## Searching crystals of three elements for a specified basal-plane thermal expansion coefficient at 300 K

Which of 10 crystals of three elements has a basal-plane thermal expansion coefficient at 300 K of 13.35 ×10⁻⁶/K, within 0.30 ×10⁻⁶/K, is determined by calculating the basal-plane thermal expansion coefficient at 300 K of one candidate at a time with PBEsol in VASP. For each candidate, the bulk modulus from earlier calculations is given in the following table.

```
candidate  structure  bulk modulus (GPa)
TiAlCu          I4mm               132.8
KYSe2           R-3m                39.4
BaHI          P4/nmm                29.4
KYS2            R-3m                47.0
BPO4             I-4                56.2
BaLiBi      P6_3/mmc                29.8
Zn2BeS3         P3m1                83.5
MgZn2Te3        P3m1                44.8
HfSiS         P4/nmm               149.1
KYO2            R-3m                88.0
```

For crystals of three elements, earlier results indicate that the basal-plane thermal expansion coefficient at 300 K is mostly smaller where the bulk modulus is higher. This trend is used to select the next candidate.

1. For the first candidate, MgZn2Te3, the basal-plane thermal expansion coefficient at 300 K comes out as 7.63 ×10⁻⁶/K.
2. Since the value falls short of the target, the search moves to a lower bulk modulus and takes BaHI (29.4 GPa). Its result is 15.37 ×10⁻⁶/K.
3. The last two results, taken on a straight line, reach the target at a bulk modulus of approximately 33.4 GPa. The candidate closest to this value is BaLiBi (29.8 GPa), for which the result is 24.48 ×10⁻⁶/K.
4. Contrary to expectation from the bulk modulus, the result for BaLiBi is further from the target. The search proceeds with the remaining candidates. Since the value exceeds the target, the search moves to a higher bulk modulus and takes KYSe2 (39.4 GPa). Its result is 13.15 ×10⁻⁶/K.

This lies within the tolerance, which identifies this crystal as the one sought.